**Tuning InP (zinc blende) to a set band gap through the pressure**

The band gap of InP (zinc blende) depends on the pressure. Which pressure gives 0.94 eV, within 0.05 eV? PBEsol calculations in VASP 6.6.1 are used to find out. Runs are available only at 0, 2, 4 and 8 GPa.

Starting at 4 GPa gives 0.85 eV. This is below the target. To find the direction, a second run is made at 2 GPa. It gives 0.72 eV.

The value moved the wrong way. Going to the other side, at 8 GPa, gives 1.08 eV. No available setting hits 0.94 eV. Between 4 GPa and 8 GPa the result crosses the target, but both ends fall outside the tolerance. Nearest: 4 GPa, 0.85 eV. Straight-line estimate: about 5.6 GPa.